## Tuning the minimum optical phonon frequency of ZrCo3B2 (P6/mmm) by strain along [11-20] under uniaxial stress

I wanted to know at which strain along [11-20] under uniaxial stress the minimum optical phonon frequency of ZrCo3B2 (P6/mmm) reaches 151.95 cm⁻¹, within 0.60 cm⁻¹. I answered this with calculations using r2SCAN in the unnamed plane-wave code. My runs can be set up at -1, 0, +1 and +2 % and nowhere else.

At 0 %, the first run gives 146.95 cm⁻¹.

That is too low, and one run does not show which way to go, so I made a second run at +1 %. It gives 151.66 cm⁻¹. This is within the tolerance, so I ended the search here.